The target is a density of 10.36 g/cm³ for PtSb2 (Pa-3), with a tolerance of 0.01 g/cm³. We vary the biaxial strain in the (001) plane and compute each setting with SevenNet-0 in SevenNet 0.13.0. Runs are possible only at -2.25, -1.5, -0.75 and 0 %, and the search therefore stays within this set.

Starting at -1.5 %, we find 10.42 g/cm³. The current value is too high. Since stretching a crystal usually lowers its density, the search moves to -0.75 %, which gives 10.36 g/cm³. The value falls within the tolerance. We stop the search.